**Finding the pressure at which Li2TaNbO6 (Amm2) reaches a target band gap**

I looked for the pressure that brings the band gap of Li2TaNbO6 (Amm2) to 3.313 eV, within 0.003 eV, using PBEsol in VASP and trying one setting after another. The settings open to us are 0, 5, 10 and 20 GPa, and no other values can be run.

I started at 20 GPa and got 3.304 eV. With the first run at the very end of the range and its value too low, there was just one direction left to go. 10 GPa came next and gave 3.312 eV. Since this lies within the tolerance, the search was complete after two runs.